# Searching crystals that contain gallium for a wanted elastic constant C33

Among 13 crystals that contain gallium, which one has an elastic constant C33 close to 251 GPa? We accept anything within 8 GPa. Each run is a PET-MAD-S 1.6 calculation in UPET 0.3.1.

First, the known values. Earlier calculations give each candidate's formation energy, as listed here.

| candidate | structure | formation energy (eV/atom) |
|---|---|---|
| GaSbAsP | R3m | -0.061 |
| AlGaInP3 | I4mm | -0.197 |
| Ga4SbAs2P | R3m | -0.373 |
| AlGa2BiAs2 | I-4m2 | -0.315 |
| GaN | wurtzite | -0.677 |
| Ga4Sb2AsP | P-42m | -0.306 |
| Al2GaIn2As5 | R3m | -0.460 |
| Y3GaCdS7 | P6_3 | -1.803 |
| Ga2GeTe | I-42d | -0.247 |
| Ga5BAs2N4 | P3m1 | -0.344 |
| La2Al3Ga3Pt4 | P6/mmm | -0.994 |
| AlGaIn2Sb4 | P3m1 | -0.214 |
| Al2Ga2InP5 | R3m | -0.557 |

Earlier results give us a hint for crystals that contain gallium. Those with a higher formation energy mostly have a lower elastic constant C33. We let this guide the choice.

The first candidate is GaN. Its elastic constant C33 comes out at 378 GPa. Too high. We move to GaSbAsP, whose formation energy is higher at -0.061 eV/atom. That gives 31 GPa. A linear estimate from the last two points says the formation energy should be about -0.452 eV/atom. The closest remaining candidate is Al2GaIn2As5, with -0.460 eV/atom. Its result is 124 GPa. Below target. We go to Al2Ga2InP5, with its lower formation energy of -0.557 eV/atom, and get 159 GPa. Look at the window first. By our rule and the results, the formation energy we want sits between -0.677 eV/atom and -0.557 eV/atom. Now look at what is left to try. Nothing untried lands between those two values. The nearest result came from Al2Ga2InP5, with 159 GPa.